The goal is to find the biaxial strain in the (0001) plane at which the volume per atom of Al2AsP (R3m) comes to 20.871 Å³, give or take 0.070 Å³. The tool for this is PET-OMat-S+D3(BJ), run in UPET 0.3.1. Runs were possible at a fixed set of values, namely -2.4, -1.2, 0, +1.2 and +2.4 %.

The first run, at +1.2 %, gives 21.840 Å³. The result is too high. Basic physics says that stretching a crystal usually gives it more volume. This makes 0 % the sensible next setting. It returns 21.464 Å³.

Drawing a straight line through the last two results points to about -1.9 %. The closest setting we can use is -2.4 %. It gives 20.724 Å³. Between -2.4 % and 0 %, the value crosses the target. The next step is -1.2 %, within that interval. It returns 21.096 Å³. The two neighbouring settings -2.4 % and -1.2 % enclose the target of 20.871 Å³. Yet neither result lands within the tolerance. There is no setting in between to try. The best available is -2.4 %, at 20.724 Å³. A linear estimate places the target near -1.9 %.